Worked exercise: finding the pressure that gives GaP (zinc blende) a chosen mean nearest-neighbour distance

The mean nearest-neighbour distance of GaP (zinc blende) depends on the pressure. We look for the pressure at which it equals 2.3645 Å, within 0.0008 Å. All runs use r2SCAN in GPAW 26.7.0. The calculations are limited to the settings 0, 0.5, 1 and 2 GPa.

Step 1: run at 0 GPa. The value is 2.3726 Å.
The value so far is too high. We know that pressure usually brings the atoms closer together. This tells us which side to search. The next setting is 0.5 GPa, and it gives 2.3682 Å.
We draw a straight line through the last two results. It meets the target near 0.92 GPa. We run at 1 GPa, the closest setting, and get 2.3640 Å.
This is within the tolerance. The search ends here.